**Which of the crystals of space group P-6m2 has the required formation energy**

Our task is to find, among 11 crystals of space group P-6m2, a crystal whose formation energy equals -0.4606 eV/atom within 0.0400 eV/atom. Calculations with PBEsol in the unnamed code are carried out for one candidate at a time.

For each candidate, the mean nearest-neighbour distance has already been calculated. The table gives these values.

```
candidate    mean nearest-neighbour distance (Å)
TaNi6Si4                                    2.28
ZrCo6Si3Ge3                                 2.38
PtRu5                                       2.61
Al4AsPS3                                    2.41
Re3N                                        2.28
Cr2WP3                                      2.33
Ga2AgAuO4                                   2.02
TaCo6W                                      2.46
TaNbCo6                                     2.45
YSc2AlO6                                    2.01
Ti4InSnC2                                   2.33
```

For crystals of space group P-6m2, earlier results indicate that the formation energy is mostly higher where the mean nearest-neighbour distance is larger. The choice of candidate is guided accordingly.

Starting with ZrCo6Si3Ge3, we obtain -0.5148 eV/atom. As the result is too low, we proceed to Al4AsPS3, whose mean nearest-neighbour distance of 2.41 Å is larger. The calculation gives -0.4847 eV/atom. This meets the requirement, and the search is complete after two runs.